Finding the thickness of a film with (11-20) faces that gave BN (wurtzite) a set minimum direct gap

The question was at which thickness of a film with (11-20) faces the minimum direct gap of BN (wurtzite) came to 3.917 eV, within 0.020 eV. This was answered by PBE calculations in VASP. Geometry: relaxed with PBEsol prior to the calculations recorded here. Runs were possible only at 5.1, 6.4, 7.6 and 8.9 Å.

First run at 7.6 Å: 4.236 eV. Too high. With only one point the direction was not known, so a second run followed at 6.4 Å, giving 4.021 eV. The change went toward the target but did not reach it. A run further on, at 5.1 Å, gave 3.923 eV. The search ended here, since the result was inside the tolerance. Total: three runs.